At which strain along [001] under uniaxial stress does the density of GaCuS2 (P4/mmm) reach 5.257 g/cm³, within 0.004 g/cm³? We answer this with PBEsol calculations in GPAW 26.7.0. The search is limited to 0, +1, +2 and +3 %. Runs at other settings are not possible.

At +1 %, the first run gives 5.287 g/cm³. The value so far is too high. Since stretching a crystal usually lowers its density, the next setting is +2 %. It gives 5.259 g/cm³. That is close enough to 5.257 g/cm³. The search stops after two runs.